# Finding the pressure that gives SnO (Cmce) the volume per atom I want

The aim is to locate the pressure for which the volume per atom of SnO (Cmce) comes to 16.7 Å³ within 0.1 Å³, using HSE06+D3 in VASP 6.6.1. The choice is restricted to 0, 2, 4 and 6 GPa, since those are the only settings at which runs can be made.

The search begins at 0 GPa, which gives 17.9 Å³.
At this point the result is too high. We know that pressure lowers the volume per atom, so the search moves to 4 GPa, and that run gives 15.9 Å³.
A linear estimate from the last two results points to roughly 2.4 GPa. Running at 2 GPa, the nearest setting to that, gives 16.7 Å³.
This is close enough to the target of 16.7 Å³, and the search ends after three runs.